Task: among 13 crystals of space group Pm that contain palladium, identify one whose minimum optical phonon frequency is 86.32 cm⁻¹ to within 3.00 cm⁻¹. The minimum optical phonon frequency is obtained with MACE-MPA-0 calculations in MACE 0.3.16, one crystal at a time.

Each candidate's mean atomic mass is already available and is listed here.

```
candidate      mean atomic mass (u)
Pd5Pt3Ge8                    106.15
Co2Pd2Si3Ge                   60.95
NiPd5SiGe2                    84.90
TiNiPd2Si4                    53.97
Co3Ni3Pd2                     70.71
MnFe2Ni6Pd3                   69.84
Pd3PtSiGe3                    95.04
Ni3Pd2PtSi3                   74.25
Co3PdSi2Ge2                   60.58
CoPdPt2Si2Ge2                 94.62
CoPd6PtSi8                    69.83
PdPt3Si3Ge                   106.07
Fe3Pd5                        87.45
```

Among crystals of space group Pm that contain palladium, a higher mean atomic mass has mostly gone with a lower minimum optical phonon frequency in earlier results, and we use this to choose. The first candidate is PdPt3Si3Ge. Its minimum optical phonon frequency comes out at 36.29 cm⁻¹. Since the value falls short of the target, we choose a lower mean atomic mass: MnFe2Ni6Pd3 (69.84 u), which gives 87.50 cm⁻¹. This crystal therefore meets the requirement, which ends the search.